Here the candidates are 10 crystals that contain silicon, and the target is a band gap of 2.127 eV within 0.200 eV. We compute it with optB88-vdW in VASP for one crystal at a time. Before the calculations, all structures were relaxed with a different method, PBE. The following table gives the known mean atomic mass of each candidate.

```
candidate	mean atomic mass (u)
TiCoSi (Pnma)	45
SiGe (Pnma)	50
Ti2IrMoSi4 (Pm)	62
Ti4CoPt3Si8 (Pm)	66
SiGeN2O (Cm)	29
SnSiO4 (I4_1md)	35
SiGe2PbO8 (C2)	42
MgSiO3 (P2_1/c)	20
Ni2SiGe (P2_1/m)	55
SiO2 (P3_221)	20
```

For crystals that contain silicon, earlier results suggest a simple rule: a higher mean atomic mass usually means a smaller band gap. We let this rule steer the search. The first calculation, for SiGeN2O, gives 3.267 eV. That is too high, so the next candidate has a higher mean atomic mass: SnSiO4, with 35 u. It gives 2.187 eV. This is the crystal that meets the target of 2.127 eV, so the search is complete.